A crystal with a set band gap among crystals that contain selenium

Which of 14 crystals that contain selenium has a band gap of 3.64 eV, within 0.08 eV? Band gap is calculated one candidate at a time with r2SCAN in VASP. All structures had been relaxed with HSE06+D3 before these calculations.

Mean atomic mass is known for all candidates and listed here:

| candidate | structure | mean atomic mass (u) |
|---|---|---|
| Bi2Se2S | R-3m | 121.59 |
| Bi6Te3Se4S2 | P-1 | 134.45 |
| Se2C | Pbcn | 56.65 |
| Zn2Al2Se5 | P-3m1 | 64.40 |
| Sb6Te3Se4S2 | P-1 | 99.56 |
| Bi6Te3Se4S2 | Cm | 134.45 |
| H4SeCN2 | P-42_1m | 15.38 |
| AsSe2 | C2 | 77.62 |
| Bi3Sb3Te3Se4S2 | P1 | 117.00 |
| Al2Cd2Se5 | P-3m1 | 74.85 |
| Mg2Al2Se5 | P-3m1 | 55.27 |
| Bi2Te2Se | R-3m | 150.43 |
| InSe | R3m | 96.90 |
| Hf2TiSe5S | P3m1 | 92.42 |

In earlier results for crystals that contain selenium, the band gap is mostly smaller when the mean atomic mass is higher. This is used to pick candidates.

Run 1 is Zn2Al2Se5, with band gap at 0.82 eV. The result is too low, so H4SeCN2 follows, its mean atomic mass lower at 15.38 u. Result 3.69 eV. This is the crystal sought, found after two runs.